Candidates: 11 crystals of space group P4/m. The minimum direct gap of each is calculated in turn with PBEsol in VASP 6.6.1 until one reaches 0.55 eV within 0.10 eV. Candidate formation energies from earlier calculations are tabulated below.

\begin{tabular}{lr}
\hline
candidate & formation energy (eV/atom) \\
\hline
TaNbAg2O6 & -1.9814 \\
Sr2TiSnO6 & -2.7969 \\
Cs2GeSnCl6 & -1.4312 \\
Cs2BaSnI6 & -1.4654 \\
Li2WSiO6 & -2.2960 \\
Cs2ZnSnI6 & -1.0869 \\
HfSnPb2O6 & -2.0796 \\
Sr2HfSnO6 & -2.9276 \\
Li2HfWO6 & -2.5679 \\
Sr2ZrSnO6 & -2.8792 \\
Li2WPbO6 & -1.6832 \\
\hline
\end{tabular}

Guide for crystals of space group P4/m: a higher formation energy mostly means a smaller minimum direct gap, according to earlier results.

Starting with Li2WSiO6, the calculated minimum direct gap is 2.32 eV.

To bring the value down, a crystal with a higher formation energy is taken: Cs2GeSnCl6, at -1.4312 eV/atom. Its result is 0.50 eV.

This crystal satisfies the requirement, so no further candidates are checked. Total: two runs.